At which share of S replaced by Se does the mean nearest-neighbour distance of FeS (single layer) come to 2.149 Å, within 0.003 Å? To answer this, LDA calculations are run in GPAW at several settings. No run can be made at settings other than 0, 25, 50, 75 and 100 %.

The starting point is 100 %, and the result there is 2.258 Å.

Because the first run was made at an extreme setting and came out too high, every remaining choice lies on one side of it. The workflow therefore moves to 75 %, and this run returns 2.171 Å.

The change was in the right direction but too small. Moving further, to 50 %, gives 2.158 Å.

From the last two runs, a linear estimate puts the target at about 33 %. The run is made at 25 %, the nearest available setting, and gives 2.142 Å.

The target of 2.149 Å lies between the results for 25 % and 50 %, which are neighbouring settings, but neither result is within the tolerance. The closest is 25 %, with 2.142 Å. A straight line between the two results reaches the target at about 36 %.

All of the runs from the steps above are collected here in the order they were carried out.

| share replaced (%) | mean nearest-neighbour distance (Å) |
|---|---|
| 100 | 2.258 |
| 75 | 2.171 |
| 50 | 2.158 |
| 25 | 2.142 |